Among 9 crystals that contain scandium, we look for one with an effective hole mass of 1.593 mₑ, within 0.080 mₑ, calculating the effective hole mass with LDA in VASP 6.6.1 for one candidate at a time. We used structures that had previously been relaxed with PBE. For reference, the table below lists the band gap of each candidate, taken from earlier calculations.

| candidate | band gap (eV) |
|---|---|
| ScInSi2O7 (C2) | 3.3 |
| Sc3AlGaN5 (R3m) | 0.6 |
| Sc4InN5 (I4/m) | 0.9 |
| ScBiO3 (R32) | 2.1 |
| LaYSc2O6 (P-3m1) | 3.1 |
| ScAlP2 (P3m1) | 1.5 |
| ScAlSi2O7 (C2) | 4.4 |
| Y2ScInN4 (I-4m2) | 0.7 |
| Sc2Ga3InN6 (P3m1) | 0.5 |

For crystals that contain scandium, earlier results indicate that the effective hole mass is mostly larger where the band gap is larger. We rely on this when choosing candidates. We begin with ScInSi2O7, whose effective hole mass comes out at 2.349 mₑ. Since the value is too high, the next candidate should have a smaller band gap. We chose ScBiO3, with 2.1 eV, and found 0.787 mₑ. A linear estimate from the two latest results points to a band gap around 2.7 eV, and LaYSc2O6 (3.1 eV) is the nearest candidate still left. It gives 1.602 mₑ. This is within the tolerance of the target value, so this crystal is the one we were looking for, found after three runs.